The aim was to find, among 14 crystals of space group P4/mmm, a crystal with a maximum zone-centre phonon frequency without LO shift of 412.11 cm⁻¹ within 20.00 cm⁻¹. Calculations used MACE-MPA-0 in MACE, one candidate after another.

Earlier calculations give the mean nearest-neighbour distance of every candidate. These values are listed below.

| candidate | mean nearest-neighbour distance (Å) |
|---|---|
| Fe2PdIr | 2.6568 |
| Ca2TaFeO6 | 2.0996 |
| Na2TiMoO6 | 2.0567 |
| InSb2BrO4 | 2.3444 |
| SrZr3O6 | 2.2491 |
| ZrHf5N6 | 2.2564 |
| La2AlGaO6 | 2.0705 |
| CsGaRe2O6 | 2.0193 |
| Hf2NiIr | 2.7879 |
| AlNi2Si | 2.4641 |
| ZnAlNi6C2 | 2.0315 |
| Ba2YTaO6 | 2.2419 |
| CaZrSeO2 | 2.3873 |
| MnFe3N | 2.0270 |

Among crystals of space group P4/mmm, a larger mean nearest-neighbour distance mostly goes with a lower maximum zone-centre phonon frequency without LO shift, according to earlier results. This trend guided the search.

CsGaRe2O6 was calculated first. It gives 659.24 cm⁻¹. The value is too high. The next candidate, ZrHf5N6, has a larger mean nearest-neighbour distance of 2.2564 Å and gives 465.58 cm⁻¹. The linear estimate for the mean nearest-neighbour distance is 2.3219 Å. Among those left, InSb2BrO4 is closest, at 2.3444 Å. Its value is 540.36 cm⁻¹. The result for InSb2BrO4 moved away from the target, against the rule of thumb. The mean nearest-neighbour distance is not all that counts. To lower the result, we chose AlNi2Si, whose mean nearest-neighbour distance is larger (2.4641 Å). This gives 338.69 cm⁻¹. A straight line through the last two results points to a mean nearest-neighbour distance near 2.4205 Å. The nearest candidate left is CaZrSeO2 (2.3873 Å), and it gives 423.08 cm⁻¹. This crystal meets the target of 412.11 cm⁻¹, and the search ends.